This search looks for the biaxial strain in the (110) plane that gives TiN (rock salt) a Fermi velocity of 7.44 ×10⁵ m/s, to within 0.02 ×10⁵ m/s. Each run is a PBEsol calculation in VASP 6.6.1. The possible settings are -2, -1, 0, +1 and +2 %. Values between them were not calculated.

At +2 %, the first result is 6.98 ×10⁵ m/s. A result that is too low at an extreme setting leaves settings on one side only. The search therefore continued with 0 %. This run gave 7.27 ×10⁵ m/s.

By a linear estimate, the target lies at about -1.2 %. The run is made at -1 %, the nearest possible setting. It yields 7.35 ×10⁵ m/s. The last two runs define a straight line. It meets the target at about -2.1 %. The next run is at -2 %, the nearest setting. The result is 7.43 ×10⁵ m/s. The value is within the tolerance of the target, so the search stopped.